**Finding a crystal with a set formation energy among crystals of four elements**

We search 9 crystals of four elements for a formation energy of -1.299 eV/atom within 0.100 eV/atom, calculating each candidate separately with PBEsol in Quantum ESPRESSO. Earlier calculations supply these values of the volume per atom for the candidates:

| candidate | volume per atom (Å³) |
|---|---|
| Y2GaBN4 (Pm) | 11.7 |
| HfTiWN3 (Imm2) | 10.2 |
| K3NaTe2O8 (P-3m1) | 17.5 |
| MgCuPI (Pmm2) | 25.0 |
| La2VAlO6 (P4/mmm) | 11.2 |
| YTaSi2O8 (I-4m2) | 10.9 |
| GaAuSO (P3m1) | 16.3 |
| Mg4ZrHfO8 (C2/m) | 11.7 |
| YSc2AlN4 (I-4m2) | 11.5 |

In earlier results, crystals of four elements whose volume per atom is larger mostly show a formation energy that is higher. The choice of candidates relies on this. The search begins with GaAuSO, which gives -0.382 eV/atom. That is too high, so the next candidate has a smaller volume per atom: Y2GaBN4, at 11.7 Å³. It gives -1.084 eV/atom. A straight line through the last two results puts the target at a volume per atom of about 10.3 Å³. Among the remaining candidates, HfTiWN3 comes nearest (10.2 Å³), and it gives -1.343 eV/atom. The result falls within the tolerance of the target, so this crystal is the one sought, found after three runs.